Calculations with MACE-MPA-0 in MACE were run to find the biaxial strain in the (0001) plane that brings the mean nearest-neighbour distance of NaGdSeS (R3m) to 2.87 Å, within 0.01 Å. Runs are restricted to -3, -1.5, 0, +1.5 and +3 %, and no intermediate settings can be computed.

With the first setting, +3 %, the value is 2.91 Å. It is known that stretching a crystal usually moves its atoms apart. As the current value is too high, the next setting is 0 %, and it gives 2.87 Å. This lies within the tolerance, and the search ends here.